The task is to find, among 13 crystals that contain zirconium, one with a density of states near the Fermi level of 0.429 states/eV per atom, give or take 0.020 states/eV per atom. Each candidate is calculated in turn with optB86b-vdW in VASP 6.6.1. These calculations start from structures relaxed with r2SCAN.

The mean atomic mass of each candidate is known in advance, as the table shows:

```
candidate   structure  mean atomic mass (u)
ZrNiSi2        Pmn2_1                 51.52
Zr2NbCN2         I4mm                 52.56
ZrCu             Cmcm                 77.39
Zr2HfNb2N5        R3m                 61.68
Zr4AgAu        P4/mmm                111.62
Zr4CN2         I4/mmm                 57.85
ZrHfN            Cmmm                 94.57
ZrTiN2         P4/mmm                 41.78
ZrO             P-62m                 53.61
ZrAu2          I4/mmm                161.72
Zr3O           P6_322                 72.42
Zr3TiSi4           Pm                 54.23
Zr3Al        P6_3/mmc                 75.16
```

The choice of candidates draws on a trend seen in crystals that contain zirconium. There, a higher mean atomic mass mostly goes with a higher density of states near the Fermi level. We start with ZrHfN. The calculation gives 0.466 states/eV per atom. That is too high, so the next candidate should have a lower mean atomic mass. The choice is ZrCu, whose mean atomic mass is 77.39 u. It gives 0.981 states/eV per atom. With ZrCu, the value went the wrong way. The mean atomic mass clearly does not tell the whole story. We continue. With the value above the target, ZrTiN2 is chosen for its lower mean atomic mass of 41.78 u. It yields 0.424 states/eV per atom. That makes this crystal the answer. It took three runs to find it.